Finding the biaxial strain in the (001) plane that gives HfGeO4 (Cmmm) the band gap I want

The aim is to locate the biaxial strain in the (001) plane for which the band gap of HfGeO4 (Cmmm) comes to 3.259 eV within 0.007 eV, using HSE06 in VASP. The crystal structures were relaxed beforehand with r2SCAN. Runs are only possible at 0, +1, +2 and +3 %, so the answer has to come from one of those settings.

Starting at 0 %, the calculation yields 3.392 eV. The first run used the setting at the very end of the range, and its result was too high, so the search continued with the settings on the only side left, beginning with +2 %. It gave 3.301 eV. From a straight line through the last two runs, the target should be met at around +2.9 %. The closest setting is +3 %, and it gives 3.261 eV. That meets the target within the tolerance, so we can stop here.